Selection of a crystal by band gap from crystals that contain lithium

To find which of 10 crystals that contain lithium reaches a band gap of 1.998 eV to within 0.200 eV, candidates were calculated in turn using mBJ as implemented in VASP. All calculations start from geometries that had been relaxed with PBEsol.

The table below gives the known mean atomic mass of every candidate.

| candidate | structure | mean atomic mass (u) |
|---|---|---|
| LiTaNbHO6 | R3 | 37.78 |
| Li3Sb | Fm-3m | 35.65 |
| KLiTaNbO6 | R3 | 41.59 |
| Li2BiPO6 | R3 | 34.98 |
| LiAlO2 | P4_12_12 | 16.48 |
| LiAl5O8 | Pmna | 19.27 |
| LiSnNO | Pca2_1 | 38.91 |
| NaLi3O2 | Pn-3m | 12.63 |
| NaLiP2Se4 | Cm | 50.97 |
| Li2Si2O5 | I4_1/a | 16.67 |

The choice was guided by earlier results for crystals that contain lithium, in which a higher mean atomic mass usually accompanied a smaller band gap. A calculation for Li2Si2O5, the first candidate, yields 8.560 eV. Too high a value calls for a higher mean atomic mass, so KLiTaNbO6, with 41.59 u, follows and gives 3.700 eV. A linear estimate from the two latest results places the target near a mean atomic mass of 50.32 u. The nearest remaining crystal is NaLiP2Se4 (50.97 u), which yields 0.378 eV. The search ended without a match. Taken together, the results and the rule that guided the search place the sought crystal at a mean atomic mass between 41.59 u and 50.97 u, yet none of the remaining candidates falls within that interval. The closest value obtained was that of NaLiP2Se4, at 0.378 eV.